Looking through crystals of space group P4_12_12 for the density we are after

The goal is a density of 7.5 g/cm³, within 0.2 g/cm³. The candidates are 12 crystals of space group P4_12_12. We compute them one by one using PBE in VASP. Before any run, we have the mean atomic mass of each candidate. It is listed below.

\begin{tabular}{lr}
\hline
candidate & mean atomic mass (u) \\
\hline
CO2 & 14.7 \\
SnF2 & 52.2 \\
SiO2 & 20.0 \\
LiGaO2 & 27.2 \\
TeO2 & 53.2 \\
GeO2 & 34.9 \\
SO2 & 21.4 \\
BaPt2S3 & 103.9 \\
BaPt2Te3 & 151.7 \\
SeO2 & 37.0 \\
LiAlO2 & 16.5 \\
BaPt2Se3 & 127.4 \\
\hline
\end{tabular}

Among crystals of space group P4_12_12, earlier results link the two properties. A higher mean atomic mass mostly comes with a higher density. That guides the next choice.

Take LiAlO2 first. It gives 2.6 g/cm³.

The value is below the target. Next comes a crystal with a higher mean atomic mass: BaPt2S3, at 103.9 u. Its result is 7.1 g/cm³.

Draw a straight line through the last two results. It puts the target at a mean atomic mass of about 111.7 u. Of the crystals left, BaPt2Se3 comes nearest, at 127.4 u. It gives 7.6 g/cm³.

That is close enough to the target. This crystal is the one, and it took three runs to find.